At which number of layers does the band gap of SnS2 (CdI2 type) reach 1.36 eV, within 0.01 eV? Calculations with PBE+D3(BJ) in VASP 6.6.1 answer this. The settings available for runs are 1, 2, 3 and 5 layers, and no others.

First run: at 2 layers, the value is 1.51 eV. The value is too high. With one point the direction is unclear. At 1 layer, the second run gives 1.57 eV.

Wrong direction. The next run goes to the other side, at 3 layers, and yields 1.48 eV. The direction was right, the step too short. So we continue to 5 layers. The result is 1.36 eV. The result lies within the tolerance. No further runs are needed.

The following table collects every run, in order of execution.

| layers | band gap (eV) |
|---|---|
| 2 | 1.51 |
| 1 | 1.57 |
| 3 | 1.48 |
| 5 | 1.36 |